The task: find the thickness of a film with (11-20) faces at which Si3C (R3m) has a mean nearest-neighbour distance of 1.968 Å, to within 0.001 Å. Each run is a PET-MAD-S 1.6 calculation in UPET. Keep in mind that runs can be done at 4.9, 6.6, 8.2 and 9.9 Å and nowhere in between.

We start at 9.9 Å and get 1.991 Å. The first result, taken at an end of the range, was too high. That leaves settings on one side only, so we go on with 8.2 Å, which yields 1.985 Å. Closer, but not there yet, so the next run goes on to 4.9 Å: 1.966 Å. Now the target is enclosed by the runs at 4.9 Å and 8.2 Å. Between them we pick 6.6 Å, which gives 1.968 Å. This is within the tolerance, so the search stops here.

For reference, the table gives every run in the order in which it was done.

| thickness (Å) | mean nearest-neighbour distance (Å) |
|---|---|
| 9.9 | 1.991 |
| 8.2 | 1.985 |
| 4.9 | 1.966 |
| 6.6 | 1.968 |